At what pressure does SiGe2Pb3 (P3m1) attain a volume per atom of 31.45 Å³, to within 0.06 Å³? Calculations with PBE in VASP 6.6.1 are used to answer this. Calculations are available only at the following settings: 0, 0.5, 1 and 1.5 GPa.

The initial setting is 0 GPa. This gives 32.64 Å³. The result up to this point is too high. Given that pressure lowers the volume per atom, the setting 1 GPa is examined next. It gives 31.83 Å³. The last two results, joined by a straight line, point to about 1.47 GPa. Calculation at the nearest available setting, 1.5 GPa, returns 31.47 Å³. This is within the tolerance around the target, and no further runs are needed. The search required three runs in total.